The question addressed is which of 8 crystals that contain tungsten has a density of 16.67 g/cm³, within 0.20 g/cm³. The density is calculated one candidate at a time with PBEsol in VASP.

For all candidates, the mean atomic mass is known in advance. The values are given in the following table.

```
candidate	mean atomic mass (u)
WS (CsCl type)	107.95
WS2 (R3m)	82.65
VW3 (Fm-3m)	150.62
Hf3Al3W2Mo2N10 (P1)	65.80
NbW (Cmmm)	138.37
W2B (I4/mcm)	126.16
Ta3W (Fm-3m)	181.67
LiW (CsCl type)	95.39
```

For crystals that contain tungsten, it is known from earlier results that a higher mean atomic mass mostly goes with a higher density. Candidates are chosen with this in mind. A first calculation was made for WS2, giving 7.55 g/cm³. To bring the result up, a candidate with a higher mean atomic mass is needed. The next calculation is for Ta3W, with a mean atomic mass of 181.67 u, and gives 17.63 g/cm³. Since the result was too high, VW3 was chosen next for its lower mean atomic mass of 150.62 u. A value of 16.67 g/cm³ was obtained. The target of 16.67 g/cm³ is met by this crystal, so the search is ended here.